We searched for the share of Hg replaced by Be that gave HgTe (zinc blende) a lattice parameter a of 6.2803 Å, within 0.0500 Å. The calculations used PET-OMAD-S in UPET 0.3.1. Runs were possible only at 0, 25, 75 and 100 %.

We started at 0 %. The result was 6.5212 Å.

The first run had used the setting at one end of the range. Its result was too high. Only settings on one side were left. The next was 25 %. It gave 6.2790 Å. This lay within the tolerance of the target, so we stopped.